This memo tracks a search: for Hf2CN (R-3m), what biaxial strain in the (11-20) plane brings the mean nearest-neighbour distance to 2.289 Å within 0.001 Å? Each run uses PBEsol in VASP 6.6.1. We can run the calculations at 0, +1, +2 and +3 % and at no other settings.

We start at +1 % and get 2.277 Å.

So far the result is too low. We know that stretching a crystal usually moves its atoms apart, so that points to +3 % as the next setting. It gives 2.289 Å.

That is inside the tolerance, so the search stops here after two runs.